At which biaxial strain in the (010) plane does the density of HfSnPb2O6 (Pmm2) hit 9.530 g/cm³, within 0.020 g/cm³? We find out by running PBE calculations in VASP 6.6.1. Keep in mind that the calculations can only be done at -2, -1, 0, +1 and +2 %.

Our first run is at 0 %. It comes out at 9.296 g/cm³. So far the result is too low. We know that stretching a crystal usually lowers its density, so that points to -2 % as the next setting. It gives 9.537 g/cm³. The search ends here, since this is within the tolerance. Total: two runs. For the record, an interpolation between runs puts exactly 9.530 g/cm³ at about -1.94 %.